Ba2HfTiO6 (P4/mmm): the pressure required for a given density

It was to be found at which pressure the density of Ba2HfTiO6 (P4/mmm) comes to 7.466 g/cm³, within 0.020 g/cm³. For this, calculations were run with PBE in VASP. Calculations are restricted to the settings 0, 2.5, 5 and 10 GPa, and no others can be run.

A value of 7.075 g/cm³ was obtained from the first run, at 0 GPa. The run so far gave a value that is too low, and pressure raises the density. This points towards 5 GPa, which was run next and gave 7.287 g/cm³.

A straight line through the last two results gives about 9.2 GPa for the target. The nearest available setting is 10 GPa, which gave 7.479 g/cm³. With this result the target of 7.466 g/cm³ is reached within the tolerance, and the search was ended after three runs.